### Biaxial strain in the (001) plane as a control on the mean nearest-neighbour distance of BaCo2CN (Fmmm)

Calculations with MACE-MPA-0 in MACE are used to determine the biaxial strain in the (001) plane at which BaCo2CN (Fmmm) has a mean nearest-neighbour distance of 2.126 Å, to within 0.005 Å. Calculations are available only at the following settings: -3, -1.5, 0, +1.5 and +3 %.

Starting at 0 %, the result is 2.071 Å. The current value is too low, and the physics offers a clear guide here: stretching a crystal usually moves its atoms apart. Following this, the search turns to +1.5 %, where the value is 2.100 Å.

Fitting a straight line to the last two results gives an estimate of about +2.8 %. The nearest available choice is +3 %, where the calculation returns 2.127 Å. That result is close enough to the target, so no further runs are needed. In total the search took three runs.